# Finding a crystal with a given band gap among crystals that contain barium

Task: among 13 crystals that contain barium, find one with a band gap of 3.91 eV, within 0.20 eV. Each candidate is calculated in turn with HSE06@PBE in GPAW 26.7.0. The structures come from an earlier relaxation with PBEsol. Each candidate's mean atomic mass is known in advance. It is given below.

```
candidate    structure  mean atomic mass (u)
BaSrBrN            R3m                    80
BaHf2SnO6       P4/mmm                    71
BaSr3Sn4O8          P1                    63
Ba3PbSe4         Pm-3m                   117
Ba2SeSO6            Pm                    48
Ba2LaAg5Te6       C2/m                   123
BaLi2MgP2O8      P-3m1                    26
BaHfAl2O6       P4/mmm                    47
Ba3SrSn4O8          P1                    69
BaLiBi        P6_3/mmc                   118
K2BaMgP2O8       P-3m1                    31
Ba6SiGeO10       I-42m                    60
BaO          NiAs type                    77
```

Earlier results for crystals that contain barium show that a higher mean atomic mass mostly goes with a smaller band gap. We use this to choose. Ba6SiGeO10 is calculated first. Its band gap is 4.93 eV. That is too high. So a crystal with a higher mean atomic mass is next: BaO, with 77 u. It gives 3.96 eV. The result meets 3.91 eV. This is the crystal we sought, found after two runs.